## Which of the crystals of space group Imm2 meets a set band gap

The goal is a band gap of 2.767 eV, within 0.100 eV, among 10 crystals of space group Imm2. Each candidate is calculated in turn, using PBEsol+D3(BJ) in GPAW. The structures had been relaxed beforehand with PBEsol.

Each candidate's mean atomic mass is known beforehand and given below.

\begin{tabular}{lr}
\hline
candidate & mean atomic mass (u) \\
\hline
Hg5TeSe4 & 144.6 \\
AlGaInP3 & 50.7 \\
Ga2InSb2P & 88.1 \\
Al2GaAsP2 & 43.4 \\
MgAl2Ga2CdO8 & 32.7 \\
Cd3Te2Se & 111.9 \\
AlGaInSb3 & 96.1 \\
MgCd2S3 & 57.6 \\
AlGa2AsP2 & 50.5 \\
LaLuAl2O6 & 46.4 \\
\hline
\end{tabular}

Guiding the search is a trend seen earlier in crystals of space group Imm2, whose members with a higher mean atomic mass mostly show a smaller band gap. First up is Cd3Te2Se: 0.469 eV. With the result too low, we turn to AlGaInP3, which has a lower mean atomic mass (50.7 u). Result: 1.428 eV. Below target, so we choose a lower mean atomic mass. MgAl2Ga2CdO8 (32.7 u) gives 2.730 eV. Here the search ends, since this is the crystal that was looked for.